The question is which share of Si replaced by Al brings the mean nearest-neighbour distance of CoSi (P2_13) to 2.314 Å, within 0.003 Å. Calculations with r2SCAN in the unnamed code answer it. Runs are possible only at 0, 37.5, 50, 75 and 100 %.

The search starts at 100 %. The result is 2.356 Å.

The first setting lay at the edge of the range. The resulting value was too high. The search could only continue in one direction. It continued with 50 %. The value there is 2.298 Å.

A straight line through the last two results points to roughly 64 %. The next run uses 75 %, the nearest setting. It yields 2.313 Å.

The result lies within the tolerance. No further runs are needed.

Run log, in order of execution:

```
share replaced (%),mean nearest-neighbour distance (Å)
100,2.356
50,2.298
75,2.313
```